### Setting the mean nearest-neighbour distance of ZrHfSe4 (P2_1/m) by strain along [100] under uniaxial stress

Task: find the strain along [100] under uniaxial stress at which the mean nearest-neighbour distance of ZrHfSe4 (P2_1/m) reaches 2.682 Å, within 0.001 Å. Calculations use PBE in GPAW 26.7.0. Results can be obtained only for -3, -2, -1 and 0 %.

Run 1 at -1 % gives 2.701 Å.

The value so far is too high. Since stretching a crystal usually moves its atoms apart, the next setting is -3 %. It gives 2.682 Å.

The result is close enough to 2.682 Å. The search ends here, after two runs.